Which biaxial strain in the (0001) plane brings the volume per atom of ZnHgS2 (P3m1) to 21.53 Å³, give or take 0.05 Å³? The calculations below, done with PBEsol in VASP, settle it. Runs were only possible at -3.6, -2.4, -1.2 and 0 %, so the answer is limited to those points.

First try: 0 %, which gives 22.20 Å³. So far the result is too high, and stretching a crystal usually gives it more volume. That points to -1.2 %, and running it gave 21.87 Å³.

Drawing a straight line through the last two points puts the target near -2.4 %. At -2.4 %, the closest setting available, the result is 21.53 Å³. That is within tolerance of the target, so the search stops here.